# Search over biaxial strain in the (100) plane for a set in-plane stress of PbZrO3 (Amm2)

Aim: find the biaxial strain in the (100) plane at which PbZrO3 (Amm2) has an in-plane stress of -8.9 GPa (tolerance 0.7 GPa). Method: PBE, run in SIESTA 5.4.2. Possible settings for the runs: -3, -1.5, +1.5 and +3 % only.

Began at +1.5 % and got 2.9 GPa.

-3 % next, because the value is too high and more stretching needs more tensile stress. Result: -8.8 GPa. -8.8 GPa at -3 % meets the target of -8.9 GPa. Done in two runs.